# HfSn3O8 (I-42m): pressure needed for a given mean nearest-neighbour distance

At which pressure does HfSn3O8 (I-42m) have a mean nearest-neighbour distance of 2.003 Å? Tolerance 0.001 Å. Runs use r2SCAN in VASP 6.6.1. Settings are limited to 0, 2.5, 5, 7.5 and 10 GPa. Other values cannot be run.

First calculation at 0 GPa gives 2.016 Å. So far the value is too high. We know that pressure usually brings the atoms closer together. That points to 2.5 GPa, which gives 2.013 Å. A line through the last two points hits the target near 10.8 GPa. Closest option is 10 GPa. Got 2.003 Å. This meets the target of 2.003 Å. Done after three runs.